At which biaxial strain in the (0001) plane does Be2AlGaIr4 (R-3m) have an in-plane stress of 2.91 GPa, to within 0.60 GPa? We address this with PET-OMat-S calculations in UPET. Only the settings -1.6, -0.8, +0.8 and +1.6 % were available for the runs.

The first run, at +1.6 %, gives 5.88 GPa. The result so far is too high. It is known that more stretching needs more tensile stress. The next run therefore uses +0.8 %. It gives 3.00 GPa. The result falls within the tolerance. In total, the search took two runs.